Screening crystals of three elements for a target mean nearest-neighbour distance

Among 12 crystals of three elements, the workflow seeks one with a mean nearest-neighbour distance within 0.0400 Å of 2.7149 Å, calculating the mean nearest-neighbour distance with PW91 in GPAW 26.7.0 for one candidate at a time. Candidates and their known mean atomic mass:

| candidate | mean atomic mass (u) |
|---|---|
| KZn2Ga2 (P4/nmm) | 61.86 |
| K4SnS4 (P-43m) | 44.82 |
| Al2AsP (R3m) | 39.96 |
| Si4Ge3C (P-43m) | 42.78 |
| HfNiSn (half-Heusler) | 118.63 |
| LaAlO3 (cubic perovskite) | 42.78 |
| LiCuCl2 (R-3m) | 35.35 |
| VCoSi (half-Heusler) | 45.99 |
| TiSiO4 (F-43m) | 23.32 |
| GaAlN2 (P4/mmm) | 31.18 |
| KBiS2 (R-3m) | 78.05 |
| Pb4TeS3 (Pm-3m) | 131.57 |

Within crystals of three elements, candidates with a higher mean atomic mass have mostly shown a larger mean nearest-neighbour distance in earlier results, which directs the selection.

First, GaAlN2 is calculated. Its mean nearest-neighbour distance is 2.0939 Å. Next, with a higher mean atomic mass: KBiS2 (78.05 u), giving 2.9556 Å. The linear estimate from the last two results is a mean atomic mass of about 64.96 u. The closest candidate left is KZn2Ga2, at 61.86 u, which gives 2.8067 Å. Linear estimate: mean atomic mass of about 51.88 u. Nearest remaining candidate: VCoSi (45.99 u), giving 2.3497 Å. After four runs, the search stops with no crystal found. The results and the guiding rule place the required mean atomic mass between 45.99 u and 61.86 u. None of the remaining candidates lies there, and the nearest value obtained is 2.8067 Å, for KZn2Ga2.